### Picking a crystal from films that contain yttrium by its surface energy

Which of 14 films that contain yttrium had a surface energy of 0.998 J/m², within 0.050 J/m²? To find out, we calculated the surface energy of one candidate at a time, using r2SCAN in the unnamed code.

The following table shows the mean nearest-neighbour distance for each candidate, taken from earlier calculations.

```
candidate       crystal structure    film  mean nearest-neighbour distance (Å)
YGe3(001)                    Cmcm   9.7 Å                               2.5998
YSc3InN5(110)                I4mm   4.6 Å                               2.1739
Y4TaN5(110)                    I4  15.8 Å                               2.2161
YBi(110)                rock salt  11.0 Å                               3.1111
Th3Y(111)              Cu3Au type  11.5 Å                               3.4627
YSn3(111)              Cu3Au type   8.1 Å                               3.1736
PaYO4(110)               I4_1/amd   7.5 Å                               2.1860
YSc2In2N5(010)               Imm2   9.2 Å                               2.2633
Y2Ni2Ge(100)                 Immm   8.2 Å                               2.5592
YAlInN3(11-20)               P3m1   9.7 Å                               2.0419
YAlO3(11-20)                 R-3c   5.3 Å                               1.9102
Y2Hf2O7(010)                 C2/m  14.1 Å                               2.0071
Y4HfN5(110)                  I4/m  10.7 Å                               2.2697
Y4ScAs5(001)                 I4/m   8.5 Å                               2.8104
```

We used a trend seen in earlier results for films that contain yttrium: those with a larger mean nearest-neighbour distance mostly had a lower surface energy. This guided which candidate we picked. As the first candidate we took YAlO3(11-20). The result was 1.400 J/m². Too high. We moved to a crystal with a larger mean nearest-neighbour distance and chose Y4HfN5(110), at 2.2697 Å. Its result was 1.856 J/m². The calculation for Y4HfN5(110) moved away from the target. This went against the rule of thumb, so the mean nearest-neighbour distance did not tell the whole story. The search continued. Since the value was too high, the next candidate needed a larger mean nearest-neighbour distance. We took YSn3(111) (3.1736 Å), which gave 0.442 J/m². We drew a straight line through the last two results. It reached the target at a mean nearest-neighbour distance of about 2.8182 Å, so we took Y4ScAs5(001), the closest remaining candidate at 2.8104 Å. It gave 0.729 J/m². A straight line through the last two results gave about 2.4700 Å for the mean nearest-neighbour distance we needed. The closest candidate still available was Y2Ni2Ge(100), at 2.5592 Å, and it gave 1.420 J/m². The last two results defined a straight line, which met the target at a mean nearest-neighbour distance of about 2.7126 Å. We chose YGe3(001) (2.5998 Å) as the closest match and obtained 1.034 J/m². With 1.034 J/m², YGe3(001) reached the target, so we stopped after six runs.